For ZrHf3N4 (Imm2), the strain along [010] under uniaxial stress is varied until the transverse strain is −0.248 % within 0.040 %. All runs use PBE in SIESTA. Runs are possible only at the following settings: -2, -1, +1 and +2 %.

First run at −2 %: 0.370 %. So far the result is too high, and because a crystal that is stretched in one direction usually shrinks across it, the search moves to +1 %: −0.180 %. The step moved toward the target but fell short. At +2 % the result is −0.356 %. No setting meets the tolerance. The target of −0.248 % lies between the results for the neighbouring settings +1 % and +2 %, but neither is close enough. The closer is +1 %, with −0.180 %. A straight line between the two reaches the target at about +1.4 %.